The following runs, performed with PET-OMat-S in UPET, seek the biaxial strain in the (100) plane that brings the mean nearest-neighbour distance of Si3Ge3N8 (Pm) to 1.7629 Å, with a tolerance of 0.0009 Å. Calculations are available only at the following settings: -1.5, -0.75, 0, +0.75 and +1.5 %.

Starting at 0 %, the value obtained is 1.7715 Å.
So far the result is too high. It is known that stretching a crystal usually moves its atoms apart. The search therefore moves to -1.5 %, which yields 1.7623 Å.
The result is within the tolerance, so no further run is needed. In total, two runs were made.
If the runs are interpolated, a value of precisely 1.7629 Å corresponds to a setting of approximately -1.402 %.